## The biaxial strain in the (001) plane at which Mo2SbS2 (P2_1/m) reaches a set density

The target is a density of 6.915 g/cm³ for Mo2SbS2 (P2_1/m), with a tolerance of 0.010 g/cm³. The setting varied is the biaxial strain in the (001) plane. Each run uses PBEsol in Quantum ESPRESSO 7.5. Calculations are available only at -3, -2, -1 and 0 %.

The search starts at 0 %. The result is 6.810 g/cm³. A result that is too low calls for a change of setting. The change is chosen because stretching a crystal usually lowers its density. -1 % is taken next. It yields 6.886 g/cm³. Further in the same direction lies -2 %. The run there gives 6.960 g/cm³. -2 % and -1 % are neighbouring settings. The target of 6.915 g/cm³ lies between their results. Neither result is within the tolerance. The closer one is -1 %, with 6.886 g/cm³. A straight line between the two results reaches the target at about -1.4 %.